Using optB88-vdW in VASP, I searched for the strain along [11-20] under uniaxial stress at which the calculated transverse strain of SiS2 (CdI2 type) equals 0.196 % to within 0.020 %. Calculations can be carried out only at the following settings: -1, -0.5, +0.5 and +1 %.

The initial calculation at +0.5 % resulted in −0.103 %. It is known that a crystal that is stretched in one direction usually shrinks across it. As my value so far was too low, I moved to −0.5 %, where the calculation gave 0.101 %. From a linear estimate through the last two points, the target should lie at roughly −0.97 %. I chose −1 % as the nearest available setting, which gave 0.200 %. This is close enough to 0.196 % to fall within the tolerance, so no further runs were needed.

All runs described above are collected below in the order in which they were made.

```
strain (%)	transverse strain (%)
0.5	-0.103
-0.5	0.101
-1	0.200
```